Search over pressure for a target minimum optical phonon frequency of SrSiO3 (cubic perovskite)

Calculations with SG4 in VASP 6.6.1 are used to find the pressure at which the minimum optical phonon frequency of SrSiO3 (cubic perovskite) comes to 257 cm⁻¹, within 2 cm⁻¹. For this question, results can be obtained at 0, 5, 10 and 15 GPa only.

A first run was made at 0 GPa, giving 246 cm⁻¹.

The first run used an extreme setting and gave too low a value. The search can therefore proceed in one direction only, and 10 GPa is selected next. The result is 268 cm⁻¹.

A straight line through the last two runs reaches the target at about 5.0 GPa. The nearest available setting, 5 GPa, was run next and gave 258 cm⁻¹.

The value is accepted, since it falls within the tolerance of the target. The search ends after three runs.